The volume per atom of Ni3O4 (Fd-3m) should come to 9.33 Å³, within 0.01 Å³. I search over the biaxial strain in the (001) plane, with PBEsol in VASP 6.6.1. The available settings are 0, +1, +2 and +3 %, and nothing in between.

I begin with 0 % and get 9.19 Å³. So far the result is too low. I know that stretching a crystal usually gives it more volume. That points to +2 %, and there I got 9.29 Å³.

Drawing a straight line through the last two results, I expect the target at about +2.8 %. At +3 %, the nearest setting, the result is 9.33 Å³. This is close enough to 9.33 Å³. The search ends after three runs.

The table lists every run so far, in the order of execution.

```
strain (%),volume per atom (Å³)
0,9.19
2,9.29
3,9.33
```